The question is which pressure brings the lattice parameter c of H2C9S2N2Cl2 (P-1) to 10.171 Å, with a tolerance of 0.004 Å. It is answered with r2SCAN+D3(BJ) calculations in the unnamed plane-wave code. No runs can be made at settings other than 0, 0.5, 1, 1.5 and 2 GPa.

A first run at 0 GPa yields 10.292 Å.

The value so far is too high. Since pressure usually shortens the lattice parameters, the next setting is 0.5 GPa, which gives 10.251 Å.

The linear estimate from the last two runs is about 1.48 GPa. The closest setting that can be run is 1.5 GPa, and it gives 10.183 Å.

The last step went the right way but not far enough, so the next run is at 2 GPa. It gives 10.164 Å.

The results for 1.5 GPa and 2 GPa enclose 10.171 Å, yet both fall outside the tolerance, and these two settings are neighbours. The best available result is therefore 10.164 Å, from 2 GPa. On a straight line between the two, the target is reached at about 1.82 GPa.